The question is which of 13 crystals that contain tin has a formation energy of -1.9764 eV/atom, within 0.1000 eV/atom. The formation energy is calculated for one candidate at a time with HSE06 in the unnamed code. Values of the mean nearest-neighbour distance are available for every candidate from prior calculations. They are given in the table.

```
candidate          mean nearest-neighbour distance (Å)
InSn (NiAs type)                                3.0931
Li6Si2SnF18 (P3)                                1.8129
Zn2Sn2Sb3P (C2)                                 2.5384
ZnSnSbP (Cc)                                    2.4982
AuSn (NiAs type)                                2.8354
RhSn2 (fluorite)                                2.7359
CuAuPd4Sn2 (Pmmm)                               2.7849
ZrSnO4 (Pmma)                                   2.0726
SiSn3 (I-42d)                                   2.8279
SnO2 (fluorite)                                 2.1856
SrSnO3 (I4/mcm)                                 2.1572
Li6SiSn2F18 (P3)                                1.8828
ZnSnP2 (I-42d)                                  2.4278
```

Among crystals that contain tin, a larger mean nearest-neighbour distance has mostly gone with a higher formation energy in earlier results, and the choice is made accordingly.

1. ZrSnO4 is calculated first and gives -2.6119 eV/atom.
2. This is too low, so a crystal with a larger mean nearest-neighbour distance is taken next: SnO2, with a mean nearest-neighbour distance of 2.1856 Å. It gives -1.3786 eV/atom.
3. A straight line through the two latest results reaches the target at a mean nearest-neighbour distance near 2.1308 Å. With 2.1572 Å, SrSnO3 is the nearest remaining candidate and gives -2.2669 eV/atom.

The search ends without a match. Judging by the results so far and by the rule that guided the search, the wanted crystal should have a mean nearest-neighbour distance between 2.1572 Å and 2.1856 Å, yet none of the untried candidates falls in that interval. The closest result was that of SrSnO3, at -2.2669 eV/atom.